## Search over share of Pt replaced by Ni for a target density of states near the Fermi level in AgPt (WC type)

We search for the share of Pt replaced by Ni at which the density of states near the Fermi level of AgPt (WC type) reaches 0.493 states/eV per atom within 0.006 states/eV per atom, computing each run with PBE in CP2K 2026.2. We restrict the calculations to the settings 0, 5.56, 8.33 and 12.5 %, since the setup admits no others.

We start at 0 % and obtain 0.461 states/eV per atom.
The value from the first run is too low. That run used an extreme setting, so the search moves to the one side left open and tries 5.56 %. The result is 0.495 states/eV per atom.
With this result inside the tolerance around the target of 0.493 states/eV per atom, the search concludes after two runs.
Exactly 0.493 states/eV per atom would follow at about 5.23 %, by interpolation between the runs.